This section describes a search for the strain along [001] under uniaxial stress at which the calculated uniaxial stress of Cd2SeS (P4/mmm) equals -1.0 GPa within 0.2 GPa. All runs used PBEsol+D3 as implemented in SIESTA. Runs are available at -1.6, -0.8, +0.8 and +1.6 % and at no other settings.

A calculation at -1.6 % gives a value of -2.4 GPa.
Because more stretching needs more tensile stress, a result that is too low points towards +0.8 %. The calculation at that setting gives 1.1 GPa.
From the last two runs, a linear estimate puts the target at approximately -0.64 %. At -0.8 %, the closest available setting, the value is -1.1 GPa.
As this falls within the tolerance, the search stops, having taken three runs in total.

The runs discussed in this section are tabulated below in order of execution.

```
strain (%)  uniaxial stress (GPa)
-1.6                         -2.4
0.8                           1.1
-0.8                         -1.1
```